Target: mean nearest-neighbour distance of Al4GaIn3O12 (R3) equal to 1.894 Å within 0.003 Å, varying pressure. Method PBEsol, code VASP. Only 0, 5, 10 and 20 GPa can be run, and nothing in between.

I began at 0 GPa and got 1.924 Å. The last value is too high, and pressure usually brings the atoms closer together. The next setting is therefore 5 GPa, with a result of 1.909 Å. Fitting a line through the last two results puts the target near 10.0 GPa. I ran the nearest setting, 10 GPa: 1.896 Å. This meets the target within the tolerance. Total: three runs.

Below is the complete record of runs, in chronological order.

| pressure (GPa) | mean nearest-neighbour distance (Å) |
|---|---|
| 0 | 1.924 |
| 5 | 1.909 |
| 10 | 1.896 |